## Band gap of Zr2HfSiC4 (P3m1) as a function of pressure

For Zr2HfSiC4 (P3m1), the pressure is sought at which the band gap equals 1.227 eV to within 0.004 eV. Each run uses TASK in GPAW 26.7.0. The structures used here had been relaxed with HSE06 in a previous step. The available settings are limited to 0, 2.5, 5 and 10 GPa.

A first calculation at 0 GPa gives 1.309 eV. With the extreme setting already giving too high a value, only settings in one direction are left to test. Next is 5 GPa, with a result of 1.270 eV. A linear estimate from the last two runs places the target near 10.5 GPa. The closest setting that can be run is 10 GPa, and it gives 1.228 eV. This run is within the tolerance, and the search concludes after three runs.